Using PBEsol in the unnamed plane-wave code, we search for the share of Se replaced by S that gives YCuSeO (P4/nmm) a mean nearest-neighbour distance of 2.2983 Å, within a tolerance of 0.0030 Å. In this set of calculations, runs are possible at 0, 25, 50, 75 and 100 % and nowhere in between.

Starting at 50 %, we obtain 2.3068 Å.
That is too high, and one run cannot tell us which way to go, so we try 0 % next. It gives 2.3500 Å.
The value moved away from the target, so the next run is at 75 %, in the opposite direction, giving 2.2925 Å.
So the search ends without a match. Between 50 % and 75 % the result crosses 2.2983 Å, yet both results miss the tolerance. We report 75 %, which gives 2.2925 Å, as the closest. A linear estimate puts the target at about 65 %.